This search seeks the pressure for which the maximum zone-centre phonon frequency without LO shift of FeSi (P2_13) equals 506 cm⁻¹ within 1 cm⁻¹. All runs are LDA calculations in SIESTA 5.4.2. Only the settings 0, 2, 4, 6 and 8 GPa are available for calculation.

A first calculation at 2 GPa gives 495 cm⁻¹. The result is below the target. A second run at 0 GPa is needed to find the direction. It gives 490 cm⁻¹.

A straight line through the last two runs reaches the target at about 6.4 GPa. The nearest available setting is 6 GPa, which gives 506 cm⁻¹. This is within the tolerance. The search is complete.